Here the task is to find the strain along [100] under uniaxial stress that brings the minimum direct gap of AlBN2 (Pmc2_1) to 6.002 eV, with a tolerance of 0.010 eV. The runs are done with HSE06@PBE in GPAW 26.7.0. I should add that the structures themselves were relaxed earlier with PBEsol, not with the method used for these values. For this question I work with the settings 0, +1, +2 and +3 % only, because those are the ones at which a run can be done.

To start, I take 0 % and get 6.081 eV.

My first run used a setting at one end of the range, and the value came out too high. That leaves settings on one side only, so I try +1 % next, which gives 6.000 eV. That is within the tolerance, so I stop here.